# Identification among crystals of space group P-62m of a crystal with a given volume per atom

Which of 13 crystals of space group P-62m has a volume per atom of 20.87 Å³, to within 0.70 Å³? Candidates are calculated one after another with PBE in VASP 6.6.1.

The values of the mean atomic mass, known beforehand for all candidates, are given in the table below.

```
candidate,mean atomic mass (u)
Zn2Si3N3,32.13
SiGe3,61.49
Si5S,28.75
Si4B,24.63
MoSe3,83.22
Zr4Ag,94.55
Dy2Be3O,61.34
Mg2OsS6,47.91
Cd4Se,105.72
TiZn3N3,40.86
ScAl2N3,23.49
CsB3N3,29.62
Al3RuB5,26.23
```

In earlier results for crystals of space group P-62m, those with a higher mean atomic mass have, for the most part, a larger volume per atom. The selection of candidates takes this into account.

The first candidate is Zn2Si3N3, whose volume per atom comes out as 13.20 Å³. With the value too low, Dy2Be3O is chosen next for its higher mean atomic mass of 61.34 u. The calculation returns 15.52 Å³. This lies below the target. With its higher mean atomic mass of 83.22 u, MoSe3 is calculated next and gives 29.21 Å³. Linear estimation from the two latest results points to a mean atomic mass near 69.89 u. The remaining candidate closest to this is SiGe3 (61.49 u), for which the result is 21.07 Å³. This crystal therefore meets the target of 20.87 Å³ within the tolerance and is the one sought.